**Tuning the density of WMoTe2Se2 (P-6m2) through the strain along [1-100] under uniaxial stress**

At which strain along [1-100] under uniaxial stress does the density of WMoTe2Se2 (P-6m2) reach 7.98 g/cm³, within 0.01 g/cm³? We answer this with a series of rVV10 calculations in the unnamed code. Runs were possible at 0, +0.75, +1.5 and +2.25 % and at no other settings, which limits the question to these points.

The search opens with a run at 0 %, which gives 8.04 g/cm³. The value so far was too high. Because stretching a crystal usually lowers its density, the next run used +1.5 %, which gave 7.97 g/cm³. This lies within the tolerance, so the search ends here.